The question here is at which strain along [0001] under uniaxial stress the volume per atom of SiGe (R-3m) reaches 21.362 Å³, within 0.010 Å³. It is answered with PET-OMAD-S calculations in UPET. For this question the available runs cover 0, +0.5, +1 and +1.5 % only.

A first calculation at 0 % returns 21.223 Å³. The value so far is too low, and since stretching a crystal usually gives it more volume, the next setting to try is +0.5 %, which gives 21.294 Å³. A linear estimate from the last two results puts the target near +0.98 %, so the next run is at +1 %, the closest setting available, and gives 21.358 Å³. This meets the target of 21.362 Å³ within the tolerance, and the search is complete.